### Finding the pressure at which AlB4N5 (Cm) has the required band gap

Calculations with rev-vdW-DF2 in VASP 6.6.1 serve to determine the pressure at which AlB4N5 (Cm) reaches a band gap of 1.78 eV, within 0.01 eV. Calculations can be carried out only at the following settings: 0, 4, 8 and 12 GPa.

The search starts at 0 GPa, which gives 1.94 eV.

With the first run at the end of the available range and its result too high, all remaining candidates lie on one side. 8 GPa is tried next and gives 1.76 eV.

Between 0 GPa and 8 GPa the target is crossed, so a run at 4 GPa follows, giving 1.81 eV.

Results for the neighbouring settings 4 GPa and 8 GPa lie on either side of the target of 1.78 eV, and both miss the tolerance. Closest is 8 GPa, which gives 1.76 eV. A linear estimate between the two puts the target at about 6.4 GPa.

Listed in the following table are all runs, in the order they were made.

| pressure (GPa) | band gap (eV) |
|---|---|
| 0 | 1.94 |
| 8 | 1.76 |
| 4 | 1.81 |